Our question: at what biaxial strain in the (001) plane does the density of BaNi2As2 (C2/m) reach 6.82 g/cm³, within 0.01 g/cm³? We answer it with PBEsol calculations in VASP. Our choice is limited to -1.2, 0, +1.2 and +2.4 %. Any other setting is outside what we can compute.

Our starting point is 0 %. There the value is 6.91 g/cm³.

Physics tells us that stretching a crystal usually lowers its density. The value is too high, so we step to +2.4 %. The result is 6.71 g/cm³.

Draw a straight line through the last two runs. It reaches the target at about +1.1 %. The nearest available setting is +1.2 %. It gives 6.82 g/cm³.

This is close enough to the target of 6.82 g/cm³. We stop here.